Which strain along [0001] under uniaxial stress brings the minimum direct gap of CaBe2As2 (P-3m1) to 1.567 eV, within 0.030 eV? PBEsol calculations in GPAW with local orbitals give the answer. Structures come from an earlier relaxation with r2SCAN. Calculations can be done at -2, -1, 0, +1 and +2 % and at no other settings.

At 0 %, the first run gives 1.306 eV. The result is too low. To find the direction, a second run is made at +1 %, which gives 1.172 eV. A straight line through the last two runs reaches the target at about −1.9 %. The nearest available setting, −2 %, gives 1.573 eV. With this result inside the tolerance, the search is complete.